Calculations with HSEsol in VASP serve to find the pressure that brings the band gap of BaSrTi2O6 (P4/mmm) to 3.13 eV, to within 0.01 eV. All structures were first relaxed with PBE and then used for these calculations. Calculations are available only at 0, 1.5, 3 and 6 GPa, so the answer must be chosen from these settings.

Starting at 0 GPa gives 3.11 eV. A value below the target at the extreme first setting leaves only the settings on one side. Of these, 3 GPa comes next and yields 3.15 eV. A straight line through the two latest results gives about 1.5 GPa for the target. The nearest available setting, 1.5 GPa, yields 3.13 eV. With this result inside the tolerance, the search stops.

All runs discussed so far are collected in the following table in chronological order.

| pressure (GPa) | band gap (eV) |
|---|---|
| 0 | 3.11 |
| 3 | 3.15 |
| 1.5 | 3.13 |